This brief seeks the share of K replaced by Na that brings the volume per atom of CsK3 (P4/mmm) to 69.2 Å³ within 1.0 Å³, using PBEsol in GPAW. The choice of setting is confined to 0, 33.3, 66.7 and 100 %.

A first run at 66.7 % yields 58.9 Å³. The value is too low. With only one run the direction is unknown, so a second run follows at 33.3 %, giving 69.1 Å³. That is close enough to 69.2 Å³, and the search finishes here.